Which of these 9 crystals of three elements has an effective hole mass of 0.28 mₑ, give or take 0.03 mₑ? We go through them one by one, computing the effective hole mass with rMGGAC in VASP. All crystal structures had been relaxed with r2SCAN before these calculations were run.

Each candidate's band gap is already known from earlier calculations, and the table below lists them:

| candidate | band gap (eV) |
|---|---|
| YAgS2 (P3m1) | 2.7 |
| Be4Se3O (P-43m) | 2.4 |
| YAgSe2 (P3m1) | 2.4 |
| SrWO4 (I4_1/a) | 5.0 |
| SrSbH (R3m) | 0.9 |
| Mg3ZnSe4 (P-43m) | 3.5 |
| Be4Te3O (P-43m) | 0.4 |
| SrPH (R3m) | 1.4 |
| SrMgTe2 (R-3m) | 2.6 |

So, going by earlier results for crystals of three elements, a larger band gap mostly means a larger effective hole mass, and that is how the candidate is chosen. The first calculation is for YAgSe2, and the result is 0.84 mₑ. The result is too high, so a crystal with a smaller band gap comes next: SrPH, with a band gap of 1.4 eV. It gives 0.40 mₑ. Drawing a straight line through the last two points, the target should sit near a band gap of 1.1 eV. The closest remaining candidate is SrSbH, at 0.9 eV, which gives 0.29 mₑ. So the search stops here, since this crystal is the one we were after, found after three runs.